For CdO (rock salt), the share of Cd replaced by Zn yielding a density of 7.498 g/cm³ to within 0.060 g/cm³ is sought. PBE calculations with VASP are used for this purpose. Calculations were restricted to 0, 25, 50, 75 and 100 %.

A value of 7.796 g/cm³ results from the initial calculation at 0 %. The value from the first run at an extreme setting was found to be too high, which left settings on one side only. 50 % was taken next and gave 7.170 g/cm³.

The target is estimated at roughly 24 % by a straight line through the last two points. The calculation is performed at the nearest available setting, 25 %, giving 7.479 g/cm³. The tolerance is therefore satisfied, and the search was completed after three runs.